Calculations with PET-OMAD-S+D3(BJ) in UPET were run on 13 crystals with the rock-salt structure, one at a time, to find one whose lattice parameter a reached 5.2202 Å within 0.0700 Å. Listed below is the mean atomic mass of each candidate, known in advance.

```
candidate  mean atomic mass (u)
MgTe                         76
GaN                          42
CdS                          72
AgCl                         72
MgSe                         52
LiF                          13
LiCl                         21
MgS                          28
MgO                          20
CaS                          36
KF                           29
NaBr                         51
LiBr                         43
```

Earlier results for crystals with the rock-salt structure showed that those with a higher mean atomic mass mostly had a larger lattice parameter a. This guided the choice of candidates.

The first crystal calculated was LiF, with a result of 3.9535 Å.

To bring the value up toward the target, a higher mean atomic mass was tried: MgSe, at 52 u, which gave 5.3726 Å.

From a straight line through the last two points, the target lay at a mean atomic mass of about 48 u. NaBr, at 51 u, was the closest match left, and it gave 5.8101 Å.

NaBr went the wrong way, against the rule of thumb. The mean atomic mass evidently did not decide the result alone. Continued. Result too high. Moved to a lower mean atomic mass with KF (29 u): 5.2295 Å.

That matched the target of 5.2202 Å within the tolerance, and the search among crystals stopped here.